A search was made for the pressure at which the density of Bi2TeO6 (Cmce) equals 9.266 g/cm³ to within 0.030 g/cm³, using PBEsol as implemented in VASP. Only the settings 0, 3, 6 and 9 GPa can be examined, as the runs are restricted to these values.

The value obtained at 9 GPa, the starting point, is 9.456 g/cm³. It is known that pressure raises the density. As the result so far was too high, the search continued with 3 GPa, yielding 9.052 g/cm³. From the last two runs, a linear estimate puts the target at roughly 6.2 GPa. The closest setting that can be used is 6 GPa, where the value is 9.259 g/cm³. This is close enough to the target of 9.266 g/cm³, and the search ended after three runs.